PET-OMat-S calculations in UPET, one candidate at a time, seek a transverse speed of sound of 4.1 km/s (within 0.1 km/s) among 14 crystals that contain rhenium.

The mean nearest-neighbour distance of each candidate is known from earlier calculations:

| candidate | structure | mean nearest-neighbour distance (Å) |
|---|---|---|
| RbRe2O6 | Fd-3m | 2.08 |
| ReTeS | F-43m | 2.51 |
| Zr3TiRe8 | P3m1 | 2.75 |
| Re3SnC | Pm-3m | 2.25 |
| Re7W | Pmmm | 2.76 |
| ReW2S6O3 | Cmmm | 2.14 |
| Re3W | P4/mmm | 2.72 |
| K2ReI6 | Fm-3m | 3.04 |
| Zn2Re2O7 | Fd-3m | 2.01 |
| ReMoO6 | P4/mmm | 1.89 |
| YOs2ReSi2 | Cmmm | 2.58 |
| ScRe2SiC | Cmcm | 2.18 |
| TaRe2 | I4/mmm | 2.74 |
| ReO3 | ReO3 type | 1.90 |

The choice is guided by earlier results for crystals that contain rhenium: where the mean nearest-neighbour distance is larger, the transverse speed of sound is mostly lower. ReW2S6O3 comes first and gives 3.5 km/s. Since the value is too low, the search moves to a smaller mean nearest-neighbour distance: ReO3 (1.90 Å), giving 4.1 km/s. After two runs, ReO3 meets the target with 4.1 km/s.